The question addressed here is at which biaxial strain in the (0001) plane the density of AlGaIn2O6 (R3) comes to 6.429 g/cm³, allowing a deviation of 0.009 g/cm³. Calculations with PET-OMAD-S+D3(BJ), run in UPET, are used to answer it. The settings available for runs are 0, +0.8, +1.6 and +2.4 %, and each run uses exactly one of them.

A first calculation at 0 % returns 6.544 g/cm³.

The value so far was too high, and since stretching a crystal usually lowers its density, the search moved to +0.8 %, which gave 6.486 g/cm³.

According to a linear estimate based on the last two runs, the target is reached at about +1.59 %. The nearest available setting is +1.6 %, where the result is 6.426 g/cm³.

This meets the target of 6.429 g/cm³ within the tolerance, and the search stopped after three runs in total.

The table below lists every run described above in the order in which it was carried out.

| strain (%) | density (g/cm³) |
|---|---|
| 0 | 6.544 |
| 0.8 | 6.486 |
| 1.6 | 6.426 |